I look among 14 crystals of space group Cmm2 that contain selenium for one with a formation energy of -0.34 eV/atom within 0.04 eV/atom, calculating each candidate in turn with PET-OMat-S in UPET.

Earlier calculations provide the mean nearest-neighbour distance for each candidate, as follows.

| candidate | mean nearest-neighbour distance (Å) |
|---|---|
| Zn3CdTeSe2S | 2.4814 |
| Zn2Hg3Pb3Se8 | 2.6432 |
| Mg3Zn2Hg3Se8 | 2.5587 |
| Cu8Te3SeS4 | 2.3945 |
| VCu3Se2S2 | 2.2839 |
| Mg3HgSe2S2 | 2.5260 |
| MgCd3Se2S2 | 2.5519 |
| Zn3CdSe2S2 | 2.4333 |
| Cu2AuAsSe2S2 | 2.3574 |
| Mg3CdSe2S2 | 2.5226 |
| MnCu3Se2S2 | 2.2654 |
| Mg3Zn3Cd2Se8 | 2.5513 |
| Zn6Cd2Te2SeS5 | 2.4574 |
| Rb4MoSe2S2 | 2.8388 |

For crystals of space group Cmm2 that contain selenium, a larger mean nearest-neighbour distance has mostly gone with a lower formation energy in earlier results, and this guided my choice.

Zn3CdSe2S2 comes first, and its formation energy is -0.71 eV/atom. Since the value is below the target, I choose VCu3Se2S2, whose mean nearest-neighbour distance is smaller at 2.2839 Å. Its result is -0.56 eV/atom. The last result falls short, so I turn to MnCu3Se2S2, whose mean nearest-neighbour distance of 2.2654 Å is smaller. This gives -0.34 eV/atom. It matches the target of -0.34 eV/atom, so the search ends with this crystal.